## Searching among films that contain silicon for a given work function

Among 11 films that contain silicon, we look for one whose work function is 5.009 eV, allowing 0.060 eV. Each candidate's work function is calculated in turn using r2SCAN in the unnamed plane-wave code. Each candidate has already had its mean nearest-neighbour distance calculated, and these earlier results are summarised below.

| candidate | crystal structure | film | mean nearest-neighbour distance (Å) |
|---|---|---|---|
| LaRhSi(001) | P2_13 | 12.7 Å | 2.5284 |
| MoSi2(11-20) | P6_222 | 3.8 Å | 2.4752 |
| Co2PtSi6(001) | Immm | 17.3 Å | 2.3018 |
| Ba3Al2Si2(010) | – | 10 Å, Ba at the surface | 2.8814 |
| WSiGe(0001) | P3_212 | 11.1 Å | 2.5108 |
| ZrTi2NbSi4(100) | – | 10 Å, Nb at the surface | 2.5454 |
| Ti2MoSi6(001) | C222 | 12.9 Å | 2.5434 |
| Rh2SiGe(010) | Pmc2_1 | 12.9 Å | 2.3646 |
| ZrTiSi3Ge(100) | C2 | 10.9 Å | 2.5335 |
| La2GaCo2Si(100) | – | 8 Å, Ga at the surface | 2.4562 |
| NbWSi2C4(11-20) | P3m1 | 4.7 Å | 1.8905 |

Within films that contain silicon, those with a larger mean nearest-neighbour distance have in earlier results mostly shown a smaller work function, so the mean nearest-neighbour distance serves as a guide when choosing among the candidates. For the first candidate, Rh2SiGe(010), the calculation gives 4.543 eV. As this falls short, the next choice is Co2PtSi6(001), whose mean nearest-neighbour distance of 2.3018 Å is smaller, and its result is 4.977 eV. The search is thus finished after two runs, since this crystal is the one we set out to find.